Runs with SevenNet-0 in SevenNet are used to find the biaxial strain in its plane at which BiIO (single layer) reaches a mean nearest-neighbour distance of 2.7331 Å. A deviation of up to 0.0010 Å is accepted. Calculations are available only at 0, +0.75, +1.5 and +2.25 %.

The first run is at 0 %. It gives 2.7180 Å.

A result that is too low calls for a change of setting. The change is chosen because stretching a crystal usually moves its atoms apart. +1.5 % is taken next. It yields 2.7333 Å.

This value is close enough to the target. The search is complete.

The runs interpolate to about +1.480 % for a value of exactly 2.7331 Å.